## Band gap as a selection criterion for crystals that contain phosphorus

This section describes a search among 14 crystals that contain phosphorus for one whose band gap equals 1.025 eV, within 0.060 eV. Each candidate is calculated individually with PBE in GPAW 26.7.0. All calculations were performed on structures that had been relaxed beforehand with LDA.

The mean atomic mass is already known for each candidate and is listed in the following table.

```
candidate          mean atomic mass (u)
MoP (NiAs type)                      63
Al2GaInP4 (Pm)                       45
AlIn4SbAsP3 (Pm)                     78
Ga3AsP2 (P3m1)                       58
AlInAsP (R3m)                        62
LuZn3As2P (P-6m2)                    79
YZn3As2P (P-6m2)                     67
Sc3PO7 (R3m)                         25
Ga3SbP2 (P3m1)                       65
AlIn4As2P3 (Cm)                      73
ZnSnP2 (I-42d)                       62
InCuPI (R3m)                         84
In6Sb2As3P (Pmm2)                    99
AlIn5Sb5P (Cm)                      103
```

The selection of candidates is guided by earlier results for crystals that contain phosphorus, in which a higher mean atomic mass mostly goes with a smaller band gap.

AlIn4SbAsP3 is taken as the first candidate. The calculated band gap is 0.000 eV. Since the result falls short of the target, the next candidate should have a lower mean atomic mass. AlInAsP, at 62 u, is selected and yields 0.989 eV. With 0.989 eV, AlInAsP satisfies the target, and no further candidates need to be calculated.